Question: at which biaxial strain in the (0001) plane does the density of Si5Ge6Sn (P3m1) reach 4.01 g/cm³, within 0.02 g/cm³? We answer this with SevenNet-l3i5 calculations in SevenNet 0.13.0. Only the settings -3, -1.5, 0, +1.5 and +3 % are available for runs.

The search begins at 0 %, with a result of 4.14 g/cm³.

The search stands at a value that is too high. It is known that stretching a crystal usually lowers its density. Following that, the next setting is +3 %. It gives 3.98 g/cm³.

The target lies between the results at 0 % and +3 %. So the next run is at +1.5 %, between them. It gives 4.06 g/cm³.

None of the available settings hits the target of 4.01 g/cm³. It sits between the results for the adjacent settings +1.5 % and +3 %. Both are outside the tolerance. Of the two, +3 % is closer, with 3.98 g/cm³. Linear interpolation reaches the target at about +2.4 %.